An effective hole mass of 0.625 mₑ, within 0.080 mₑ, was sought among 10 crystals of four elements by calculating one candidate at a time with WC in SIESTA. The band gap of each candidate, as known from earlier calculations, is listed in the following table.

| candidate | band gap (eV) |
|---|---|
| Na2Mg2CS (P4mm) | 0.58 |
| BaZr2PbO6 (Amm2) | 3.33 |
| Ca6SbAsN2 (Fm-3m) | 0.51 |
| HfTiPb2O6 (R3m) | 2.49 |
| Mg2HgTe2Se (P3m1) | 0.81 |
| Ca2Zn2SO3 (Pmm2) | 1.35 |
| Sr2ScNbO6 (I4/m) | 2.95 |
| AlGaAu2S4 (I-4) | 0.49 |
| AlGa6As3P4 (R3m) | 0.96 |
| LuScV2O8 (I-4m2) | 2.69 |

Earlier results for crystals of four elements show that those with a larger band gap mostly have a larger effective hole mass. This relation was used to guide the choice of candidates. First, AlGa6As3P4 was calculated, yielding an effective hole mass of 0.178 mₑ. As the value fell short of the target, Ca2Zn2SO3, whose band gap is larger at 1.35 eV, was calculated next and gave 0.477 mₑ. A crystal with a larger band gap was needed after this low value, and HfTiPb2O6, at 2.49 eV, was calculated, giving 0.521 mₑ. This result is too low, so a candidate with a larger band gap was taken next: LuScV2O8, with a band gap of 2.69 eV. It gave 5.001 mₑ. The search was concluded without a match. On the basis of the results obtained and the rule by which the search was guided, the sought crystal would be expected to have a band gap between 2.49 eV and 2.69 eV, but none of the remaining untried candidates falls in that range. The closest value found was that of HfTiPb2O6, at 0.521 mₑ.